### Finding a wanted minimum direct gap among crystals of space group Cm

Which of 13 crystals of space group Cm has a minimum direct gap of 0.50 eV, within 0.10 eV? You calculate the minimum direct gap for one candidate at a time with PBE in CP2K. You start from structures that were already relaxed with PBEsol. For each candidate you already know the mean atomic mass, as listed here.

```
candidate,mean atomic mass (u)
Zn3SnO4,47.36
Zn2MoSiO7,33.34
GeB12C2,15.09
Al2InAs3,65.59
CaInTlN2,77.46
Sc3InO6,34.57
Cd6TeSe2S3,88.02
Zr3GeO8,39.52
TaVCdO6,48.92
HfWO5,63.19
YAl3In2N6,40.29
Ge4Sn2Te3Se3,95.64
Ti2SnPb3O9,65.34
```

Earlier results for crystals of space group Cm show that a higher mean atomic mass mostly goes with a smaller minimum direct gap. We use this to choose the next candidate.

GeB12C2 comes first, with a minimum direct gap of 2.34 eV. Since the value exceeds the target, Zn3SnO4 comes next, with a higher mean atomic mass of 47.36 u. It gives 1.51 eV. From a linear estimate, the target sits at a mean atomic mass of about 86.63 u. Cd6TeSe2S3, with 88.02 u, is the nearest candidate left and gives 0.43 eV. That matches the target of 0.50 eV, and the search ends after three runs.